The question is which biaxial strain in the (001) plane brings the mean nearest-neighbour distance of Mg2ZnCdO4 (Pm) to 2.0193 Å, within 0.0010 Å. Calculations with MACE-MPA-0 in MACE 0.3.16 answer it. Runs are possible only at -0.8, 0, +0.8 and +1.6 %.

Starting at 0 % yields 2.0109 Å.

So far the result is too low. Since stretching a crystal usually moves its atoms apart, the next setting is +1.6 %. It gave 2.0214 Å.

The target is bracketed by 0 % and +1.6 %. The setting +0.8 % sits between them and gives 2.0160 Å.

The results for +0.8 % and +1.6 % straddle 2.0193 Å. These settings are neighbours. Neither result is close enough. +1.6 % gives the nearest value, 2.0214 Å. A straight line between the two results meets the target near +1.29 %.

The runs are collected below. They are listed in the order they were carried out.

| strain (%) | mean nearest-neighbour distance (Å) |
|---|---|
| 0 | 2.0109 |
| 1.6 | 2.0214 |
| 0.8 | 2.0160 |